The question is which of 10 films with (110) faces has an ionisation energy of 3.91 eV, within 0.10 eV. The ionisation energy is calculated one candidate at a time with PBEsol in VASP 6.6.1. The crystal structures were relaxed beforehand with PBE. For each candidate, the band gap is already available from earlier calculations. These values are collected in the following table.

```
candidate       crystal structure                    film  band gap (eV)
AlCuS2(110)                 I-42d                   5.7 Å          1.109
AgGaS2(110)                 I-42d                   6.1 Å          1.864
MgSnPb4S6(110)               P2/m                   3.6 Å          0.234
SnSiO4(110)              I4_1/amd                   9.3 Å          1.692
Sc2InN3(110)               I4/mmm                   9.2 Å          1.056
NaLaO2(110)                     –  8 Å, La at the surface          1.775
Li3Sb(110)                  Fm-3m                  18.5 Å          0.881
CsTlBrCl(110)                P4mm                  10.3 Å          3.129
SiGe2Sn(110)                I-42d         8.3 Å, H-capped          0.964
ScN(110)                rock salt                   9.6 Å          0.415
```

Earlier results indicate a rule for films with (110) faces. Those with a larger band gap mostly show a higher ionisation energy. The search relies on this rule.

The first candidate is SiGe2Sn(110). Its ionisation energy comes out as 4.56 eV. This is too high. A crystal with a smaller band gap is next: ScN(110), with 0.415 eV. It gives 3.45 eV. From a linear estimate through the last two points, the target lies at a band gap of about 0.643 eV. Li3Sb(110), at 0.881 eV, comes closest and returns 3.94 eV. The tolerance is met by this crystal. The search took three runs in total.